The task is to determine the thickness of a film with (10-10) faces at which the minimum direct gap of AlN (wurtzite) reaches 2.883 eV, within 0.010 eV. This is addressed by calculations with PBE in CP2K 2026.2. Only the following settings can be evaluated: 8.1, 10.8, 13.5 and 16.3 Å.

At 8.1 Å, the initial run gives 2.634 eV. With the first run at the limit of the range giving too low a value, the remaining settings all lie on one side of it. Of these, 10.8 Å is taken next. The result is 2.750 eV. As the last step was in the right direction but too small, the setting is advanced to 16.3 Å. The result is 2.880 eV. The search ends at 16.3 Å, where the value is 2.880 eV, within the tolerance of the target.